The question is which of 12 crystals of two elements has a Fermi velocity of 5.5 ×10⁵ m/s, within 0.2 ×10⁵ m/s. The Fermi velocity is calculated with PBEsol in GPAW, one candidate at a time.

Known values of the volume per atom from earlier calculations are listed for all candidates.

| candidate | structure | volume per atom (Å³) |
|---|---|---|
| LaS | rock salt | 24.501 |
| NbS | I4_1md | 15.112 |
| HfN | zinc blende | 14.516 |
| NiSn | CsCl type | 15.641 |
| CoNi2 | CdI2 type | 10.451 |
| AgW | CsCl type | 16.007 |
| CoPd | R-3m | 12.816 |
| GaPb | C2/m | 23.995 |
| V3W | Fm-3m | 13.688 |
| TiNi | CsCl type | 13.112 |
| Li3Ag | I4/mmm | 16.355 |
| InCu | P3m1 | 17.852 |

Guide for the search: earlier results for crystals of two elements. In these, the Fermi velocity is mostly higher where the volume per atom is larger.

The first candidate is NbS. Its Fermi velocity comes out as 4.7 ×10⁵ m/s.

The value lies below the target. So the next candidate should have a larger volume per atom. Li3Ag is chosen, at 16.355 Å³. Its result is 7.7 ×10⁵ m/s.

By a straight line through the last two points, the target needs a volume per atom of about 15.443 Å³. Of the remaining crystals, NiSn is closest with 15.641 Å³. It yields 6.0 ×10⁵ m/s.

Outcome: no crystal found. Range expected for the volume per atom: 15.112 Å³ to 15.641 Å³. This range follows from the results so far and the search rule. No untried candidate lies within it. Closest result: 6.0 ×10⁵ m/s, obtained for NiSn. Runs made in total: three runs.